**Finding the strain along [001] under uniaxial stress that gives In3Sb2P (I4/mmm) its wanted volume per atom**

The task: find the strain along [001] under uniaxial stress that gives In3Sb2P (I4/mmm) a volume per atom of 26.69 Å³, within 0.01 Å³. We use PBE in VASP. Only the settings -0.8, 0, +0.8 and +1.6 % are available for a run, and the search stays within them.

Starting at 0 %, we find 26.59 Å³. The current result is too low. Since stretching a crystal usually gives it more volume, the next run moves to +0.8 %, which gives 26.69 Å³. With this value inside the tolerance, no further run is needed.